For CsHgAs3O6 (R3) we are looking for the biaxial strain in the (0001) plane that gives a band gap of 2.531 eV, with a tolerance of 0.020 eV. The calculations use HSE06@PBE in GPAW. These calculations use structures that were relaxed with a different method, r2SCAN. The list of possible settings is short: -1, 0, +1 and +2 %. Nothing outside that list can be run.

The first run is at 0 %, and it gives 2.743 eV. The value is above the target, and one point doesn't show us the direction. A second run at -1 % gives 2.842 eV. From the last two runs, a linear estimate says about +2.1 %. We go to +2 %, as close as we can get, and the result is 2.530 eV. That falls within the tolerance, so we are done.

To keep track, this is the full list of runs, in the order they were done.

| strain (%) | band gap (eV) |
|---|---|
| 0 | 2.743 |
| -1 | 2.842 |
| 2 | 2.530 |